### The mean nearest-neighbour distance of crystals that contain tin and the choice of a suitable crystal

From 9 crystals that contain tin, a crystal is to be identified whose mean nearest-neighbour distance is 1.9759 Å, within 0.0300 Å. The mean nearest-neighbour distance is obtained one candidate at a time from PBEsol calculations in SIESTA. The table below lists the mean atomic mass of each candidate, which is already known.

| candidate | structure | mean atomic mass (u) |
|---|---|---|
| Ni12Sn3Sb | Pmm2 | 73.9 |
| SiSn | NiAs type | 73.4 |
| Ni3Au3Sn2 | R-3m | 125.6 |
| Cu4AgSn | F-43m | 80.1 |
| LiAlSn2O6 | R3 | 36.7 |
| AuSn3 | Cu3Au type | 138.3 |
| Zn2Hg2SnS5 | Imm2 | 81.1 |
| Ba4ZrTiSn2O12 | I4/mmm | 55.9 |
| Cu3Au4PdSn4 | C2/m | 130.0 |

Among crystals that contain tin, a higher mean atomic mass has in earlier results mostly gone with a larger mean nearest-neighbour distance, and the search is guided accordingly. The first crystal calculated is Cu4AgSn, with a result of 2.5918 Å. As the value exceeds the target, the next candidate should have a lower mean atomic mass. This is LiAlSn2O6, at 36.7 u, which gives 1.9774 Å. LiAlSn2O6 meets the target with 1.9774 Å, after two runs in total.